**Finding a target density among crystals that contain niobium**

This section records a search among 13 crystals that contain niobium for one with a density of 7.0 g/cm³, within 0.3 g/cm³. Each candidate was calculated in turn with r2SCAN-L in VASP 6.6.1. The known mean atomic mass of the candidates is as follows.

```json
[
  {"candidate": "ScNbO4", "structure": "P2/c", "mean atomic mass (u)": 33.6},
  {"candidate": "Nb3AlCu2", "structure": "P4/mmm", "mean atomic mass (u)": 72.1},
  {"candidate": "TaNbGe", "structure": "I4/mmm", "mean atomic mass (u)": 115.5},
  {"candidate": "ScNbC2", "structure": "R-3m", "mean atomic mass (u)": 40.5},
  {"candidate": "NbGe", "structure": "P2_13", "mean atomic mass (u)": 82.8},
  {"candidate": "Ti2NbGe6", "structure": "C222", "mean atomic mass (u)": 69.4},
  {"candidate": "NbSi2", "structure": "Cmcm", "mean atomic mass (u)": 49.7},
  {"candidate": "NbRh3", "structure": "Cu3Au type", "mean atomic mass (u)": 100.4},
  {"candidate": "ZrNbC2", "structure": "R-3m", "mean atomic mass (u)": 52.0},
  {"candidate": "Li3NbO4", "structure": "I-42m", "mean atomic mass (u)": 22.2},
  {"candidate": "NbRu", "structure": "Cmmm", "mean atomic mass (u)": 97.0},
  {"candidate": "TaNbCN", "structure": "R3m", "mean atomic mass (u)": 75.0},
  {"candidate": "ZrNbN2", "structure": "P4/mmm", "mean atomic mass (u)": 53.0}
]
```

For crystals that contain niobium, earlier results indicate that a higher mean atomic mass mostly goes with a higher density, and I chose the candidates with this in mind.

A first run for TaNbGe gives 11.0 g/cm³. Since the result is too high, the next candidate has a lower mean atomic mass. I chose Nb3AlCu2 (72.1 u), which gives 7.7 g/cm³. A straight line through the last two results puts the target at a mean atomic mass of about 62.9 u. Of the remaining candidates, Ti2NbGe6 comes closest (69.4 u), and it gives 7.2 g/cm³. This crystal meets the target of 7.0 g/cm³, and I ended the search here.